The aim is to identify which of 13 crystals that contain chlorine has a band gap of 6.30 eV, within 0.20 eV. The band gap is calculated for one candidate at a time, using HSE06@PBE in GPAW 26.7.0. All calculations were performed on structures that had been relaxed beforehand with PBEsol.

The following table lists the candidates and their known mean atomic mass.

```
candidate,structure,mean atomic mass (u)
K5Br2Cl3,Immm,46
Cs2BaSnBr5Cl,Amm2,96
LiCl,CsCl type,21
InTl2Cl3,Cmmm,105
Cs2Pb2BrCl5,Cmmm,94
K3ZnCl5,I4/mcm,40
Ca3SbCl3,Pm-3m,50
K2TeCl6,Fm-3m,46
Li2BrCl,P4/mmm,32
Li3Cl2F,I4/mmm,18
Cs2Ge2BrCl5,Cmmm,67
Pb5Br8Cl2,P4/n,116
Cs3BiCl6,Fm-3m,82
```

In earlier results for crystals that contain chlorine, those with a higher mean atomic mass have mostly shown a smaller band gap. The search makes use of this relation when selecting candidates. Starting with Cs2Ge2BrCl5, the result obtained is 1.12 eV. Being below the target, this result points to a crystal with a lower mean atomic mass. Li3Cl2F, whose mean atomic mass is 18 u, gives 7.54 eV. A linear estimate from the two most recent results puts the target near a mean atomic mass of 27 u. The nearest remaining candidate is Li2BrCl (32 u), which yields 6.90 eV. Since the result exceeds the target, the next candidate should have a higher mean atomic mass. K3ZnCl5, at 40 u, is selected and yields 5.68 eV. After four runs, the workflow stops with no result in the required range. The selection rule, applied to the values computed so far, indicates a mean atomic mass between 32 u and 40 u for the wanted crystal. None of the candidates not yet computed lies in this range. The value closest to it is 6.90 eV, obtained for Li2BrCl.